The question was which of 11 crystals that contain tellurium has a transverse speed of sound of 3.302 km/s, within 0.030 km/s. The transverse speed of sound was calculated with r2SCAN in GPAW 26.7.0, for one candidate at a time. Known values of the mean atomic mass for all candidates are listed below.

| candidate | mean atomic mass (u) |
|---|---|
| Cd3TeS2 (P3m1) | 88.2 |
| Cs8TeSeS2 (C2/m) | 111.2 |
| ZnCdTe2 (P3m1) | 108.2 |
| PdTe (NiAs type) | 117.0 |
| Cd4Te2SeS (Pm) | 102.0 |
| Cd4TeSeS2 (Amm2) | 90.0 |
| TiFeTe (half-Heusler) | 77.1 |
| HgTe (P3_221) | 164.1 |
| NbAg3Te3Se (R3m) | 109.8 |
| Cd3TeSeS (P3m1) | 96.0 |
| TaNbTe8 (P422) | 129.5 |

For crystals that contain tellurium, a higher mean atomic mass has been found in earlier results to go mostly with a lower transverse speed of sound. The choice was guided by this.

A value of 1.750 km/s was obtained for Cd3TeS2, the first candidate. Too low a result was obtained, and the next candidate, TiFeTe, was picked for its lower mean atomic mass of 77.1 u. Its result is 3.298 km/s. With this value the target of 3.302 km/s is reached within the tolerance, and this crystal was taken as the answer after two runs.